## How I found the biaxial strain in the (100) plane for a chosen in-plane stress in FeC5O5 (C2/c)

I wanted to find the biaxial strain in the (100) plane at which FeC5O5 (C2/c) has an in-plane stress of 0.340 GPa, give or take 0.040 GPa, and used rVV10 in the unnamed code to get there. Runs are only possible at -2.4, -1.2, +1.2 and +2.4 %, so I'll stick to those.

My first run was at -1.2 %, which gives -0.287 GPa.
At this point the value is too low. Since more stretching needs more tensile stress, I moved to +2.4 %, which gave 0.408 GPa.
Since -1.2 % and +2.4 % bracket the target, the next run was at +1.2 %, between the two. That gives 0.223 GPa.
I ended up bracketing 0.340 GPa between +1.2 % and +2.4 %. These are adjacent settings and neither gets within the tolerance. Of the two, +2.4 % comes closest at 0.408 GPa, and linear interpolation puts the target at about +2.0 %.